This memo covers a search through 10 crystals of the Cu3Au type for a maximum zone-centre phonon frequency without LO shift of 250.42 cm⁻¹, with a tolerance of 5.00 cm⁻¹. I run PBE calculations in VASP on one candidate at a time.

The candidates and their mean nearest-neighbour distances, taken from earlier calculations, are listed below.

| candidate | mean nearest-neighbour distance (Å) |
|---|---|
| Ta3Ag | 2.94 |
| Ni3Sb | 2.64 |
| ZnAl3 | 2.84 |
| Hf3Ag | 3.09 |
| NiCu3 | 2.54 |
| Al3Cu | 2.78 |
| Pd3Ir | 2.77 |
| NiAg3 | 2.83 |
| NiAu3 | 2.84 |
| Pd3Sn | 2.86 |

Earlier results for crystals of the Cu3Au type show that those with a larger mean nearest-neighbour distance mostly have a lower maximum zone-centre phonon frequency without LO shift. This relation guides the choice among the candidates.

Starting with Ni3Sb, I obtain a maximum zone-centre phonon frequency without LO shift of 237.06 cm⁻¹.

The value lies below the target, which points to a smaller mean nearest-neighbour distance. The next candidate is NiCu3, with 2.54 Å, and it yields 252.39 cm⁻¹.

That is within tolerance of the target, so this is the crystal the search was for.